### ZrHf3O8 (R-3m): steering its lattice parameter c with the pressure

We look for the pressure that gives ZrHf3O8 (R-3m) a lattice parameter c of 34.478 Å, within 0.030 Å, using PBEsol calculations in VASP 6.6.1. The available runs cover 0, 5, 10 and 15 GPa and nothing in between.

A first run at 0 GPa returns 34.863 Å.

So far the result is too high, and pressure usually shortens the lattice parameters. That points the search toward 10 GPa, where the value becomes 34.461 Å. This lies close enough to the target to end the search.